Among crystals of four elements, one with the right effective hole mass

One by one, 16 crystals of four elements can be calculated with LDA in VASP 6.6.1. The question is which of them has an effective hole mass of 1.806 mₑ, within 0.100 mₑ. These calculations start from structures that had already been relaxed with PBEsol. Earlier calculations give the minimum direct gap of each candidate, as listed below.

| candidate | structure | minimum direct gap (eV) |
|---|---|---|
| LuYTa2O8 | C2 | 4.1 |
| HfSnPb2O6 | P4/m | 2.3 |
| BaCaZr2O6 | Amm2 | 3.6 |
| Zn5CdTe5Se | P3m1 | 0.3 |
| MgZnSnO3 | P3m1 | 1.1 |
| LaLuTa2O8 | C2 | 4.0 |
| AlGa2In2P5 | Imm2 | 1.1 |
| Si2GeSnO8 | Imm2 | 2.6 |
| ZnSiCS | R3m | 2.0 |
| SrCaTi2O6 | P4mm | 2.3 |
| KLaZr2O6 | Amm2 | 3.4 |
| ZnTeH4N2 | P2_1 | 2.1 |
| LaYTa2O8 | C2 | 4.0 |
| AlGa3In2N6 | P31m | 1.3 |
| Li2TaNbO6 | Amm2 | 3.4 |
| AlGa2InS6 | R3 | 1.1 |

Among crystals of four elements, a larger minimum direct gap has mostly gone with a larger effective hole mass in earlier results, and the search uses this to pick candidates.

First up is Zn5CdTe5Se, which gives 0.213 mₑ. The result is too low. Aiming higher, we pick a candidate with a larger minimum direct gap, namely HfSnPb2O6 with 2.3 eV, and obtain 0.522 mₑ. Since the result is too low, the search turns to LaLuTa2O8, whose minimum direct gap is larger at 4.0 eV. Its result is 2.014 mₑ. If the last two results are joined by a straight line, the target falls at a minimum direct gap of roughly 3.8 eV. Of the remaining crystals, BaCaZr2O6 (3.6 eV) is nearest, and it yields 1.820 mₑ. That is close enough to the target to end the search, after four runs, with this crystal.